Among 11 crystals that contain magnesium, one with a band gap of 1.5 eV within 0.2 eV is sought. The calculations use LDA in VASP 6.6.1, one candidate at a time. All structures come from an earlier relaxation with r2SCAN. The mean atomic mass is already known for each candidate and is listed below.

| candidate | structure | mean atomic mass (u) |
|---|---|---|
| Mg2GeSnAs4 | I-4 | 67.45 |
| MgPd3 | I4/mmm | 85.89 |
| Mg2TaAlO6 | Fm-3m | 35.25 |
| Mg2HfGeSe6 | R3 | 77.36 |
| MgSiN2 | R-3m | 20.10 |
| Mg3SeS2 | Cmcm | 36.00 |
| MgBiSbO6 | P4_2nm | 50.12 |
| MgNb2S4 | Pnnm | 48.34 |
| Mg2TaPt3 | P4/mmm | 135.80 |
| Mg2SiGeO6 | R3 | 24.53 |
| CaMg2ZnCd2S6 | Cm | 47.60 |

For crystals that contain magnesium, earlier results indicate that band gap mostly falls where mean atomic mass is higher. The search uses this to pick candidates.

A first calculation on Mg2SiGeO6 yields 4.8 eV.

Too high. Next is MgPd3, whose mean atomic mass of 85.89 u is higher, with a result of 0.0 eV.

Next, Mg2GeSnAs4 is chosen, since its mean atomic mass of 67.45 u lies nearest to the 66.72 u given by a straight line through the last two results. It gives 0.5 eV.

From the last two results, a straight line points to a mean atomic mass of about 30.57 u. Closest to that is Mg2TaAlO6, with 35.25 u, which gives 1.6 eV.

Here the result is within the tolerance around the target 1.5 eV, so this is the crystal sought.